I want to know at what biaxial strain in the (001) plane the density of Na2Se (antifluorite) comes to 2.69 g/cm³, within 0.01 g/cm³, and I determine this from r2SCAN+D3(BJ) calculations run in GPAW. My runs are limited to 0, +1, +2 and +3 %.

The first run, at 0 %, gives 2.73 g/cm³. The value so far is too high. Since stretching a crystal usually lowers its density, I moved to +1 %, which gave 2.69 g/cm³. That meets the target within tolerance. I ended the search after two runs.